### Volume per atom of Cd5HgTe3Se3 (Cm) as a function of strain along [100] under uniaxial stress

We search for the strain along [100] under uniaxial stress that brings the volume per atom of Cd5HgTe3Se3 (Cm) to 30.72 Å³ within 0.01 Å³, using Stillinger-Weber in LAMMPS 22 Jul 2025. The available runs cover -0.5, 0, +0.5 and +1 % and no settings in between.

A first calculation at 0 % returns 30.78 Å³. The current result is too high, and stretching a crystal usually gives it more volume. The search therefore tries -0.5 % next and obtains 30.72 Å³. That meets the target of 30.72 Å³ within the tolerance, and the search stops.